Runs with r2SCAN+D4+SOC in the unnamed plane-wave code search for the pressure that brings the lattice parameter a of H9C14I (Pnma) to 22.8110 Å, within 0.0300 Å. At 0, 1.5, 3 and 6 GPa a run is possible, and at no other setting.

The first run, at 0 GPa, gives 23.1683 Å. The value so far is too high. Since pressure usually shortens the lattice parameters, the next setting is 1.5 GPa. It gives 22.7988 Å. This lies within the tolerance. Done in two runs. For exactly 22.8110 Å, interpolation between runs gives about 1.45 GPa.